Among 9 crystals of space group Cm, which one has a formation energy of -0.864 eV/atom? The tolerance is 0.060 eV/atom. Candidates are calculated one after another with r2SCAN+D3(BJ)-ATM in the unnamed plane-wave code.

For each candidate, the volume per atom is already available from earlier calculations. These values are collected in the following table.

<table>
<tr><th>candidate</th><th>volume per atom (Å³)</th></tr>
<tr><td>AlGaIn4As6</td><td>26.1</td></tr>
<tr><td>Ga4Se3S</td><td>24.0</td></tr>
<tr><td>In6Sb2As3P</td><td>24.8</td></tr>
<tr><td>Al7AsP6</td><td>20.7</td></tr>
<tr><td>YSc2AlN4</td><td>11.5</td></tr>
<tr><td>Bi2Sb2Te3Se3</td><td>31.1</td></tr>
<tr><td>MgZn3Cd2O6</td><td>13.1</td></tr>
<tr><td>AlGaIn2Sb3As</td><td>30.0</td></tr>
<tr><td>Sc2SiGeO7</td><td>11.9</td></tr>
</table>

For crystals of space group Cm, earlier results link the volume per atom and the formation energy. Where the volume per atom is larger, the formation energy is mostly higher. This guides the selection. First, AlGaIn4As6 is calculated. The result is -0.417 eV/atom. The result exceeds the target. So we choose Al7AsP6, whose volume per atom is smaller at 20.7 Å³. Its result is -0.712 eV/atom. This is too high. A crystal with a smaller volume per atom is next: MgZn3Cd2O6, with 13.1 Å³. It gives -1.655 eV/atom. After three runs, the screening stops without a suitable crystal. The wanted volume per atom should lie between 13.1 Å³ and 20.7 Å³, given the results and the rule that guided the search. No candidate left to try falls inside this window. The nearest value came from Al7AsP6, with -0.712 eV/atom.